# Finding the biaxial strain in the (001) plane that gives W3MoO12 (P4) a chosen band gap

The question here is at which biaxial strain in the (001) plane the band gap of W3MoO12 (P4) reaches 0.930 eV, within 0.010 eV. We answer it with calculations using PBE in CP2K 2026.2. Results can be looked up for the settings -3, -2, -1 and 0 %, but not for any intermediate setting.

The first run, at 0 %, gives 0.547 eV. With the first run at the edge of the range and its value too low, there is just one direction left. We continue with -2 % and obtain 0.896 eV. That moved in the right direction but fell short, so we go on to -3 % and get 0.969 eV. Neither -3 % nor -2 %, which are adjacent settings, gives a result within the tolerance, although 0.930 eV falls between their results. Of the two, -2 % is closer, with 0.896 eV. A linear estimate places the crossing at about -2.5 %.